Picking a crystal by surface energy among films that contain indium

Here's a search through 11 films that contain indium for a surface energy of 0.471 J/m² (tolerance 0.010 J/m²). Each surface energy is a PBEsol calculation in GPAW, done one candidate at a time. From earlier calculations we already know the mean nearest-neighbour distance of every candidate:

\begin{tabular}{lrrr}
\hline
candidate & crystal structure & film & mean nearest-neighbour distance (Å) \\
\hline
In2SbAs(11-20) & P3m1 & 8.9 Å & 2.660 \\
Ga4InSb2As3(010) & Cm & 4.2 Å & 2.480 \\
In4Au(100) & C2/m & 9.1 Å & 2.842 \\
InCuAgSn(11-20) & P3m1 & 6.4 Å & 2.634 \\
Na3In(100) & I4/mmm & 4.8 Å & 3.252 \\
In3As2P(010) & Imm2 & 12.8 Å & 2.567 \\
Na2Li4InSb(10-10) & R-3m & 4.2 Å & 2.820 \\
AlInSbP(11-20) & R3m & 6.4 Å & 2.468 \\
AlInTeC(11-20) & R3m & 7.7 Å & 2.159 \\
InAuSn2(110) & P4/mmm & 7.3 Å & 2.991 \\
In2AsP(110) & I-42d & 8.4 Å & 2.548 \\
\hline
\end{tabular}

Earlier results for films that contain indium show that a larger mean nearest-neighbour distance mostly goes with a lower surface energy, so that's a useful guide for picking the next candidate.

I started with Na2Li4InSb(10-10), which gives 0.546 J/m².

That's too high, so next is a crystal with a larger mean nearest-neighbour distance: InAuSn2(110), at 2.991 Å. It gives 0.475 J/m².

It's within the tolerance, so this is the one. Total: two runs.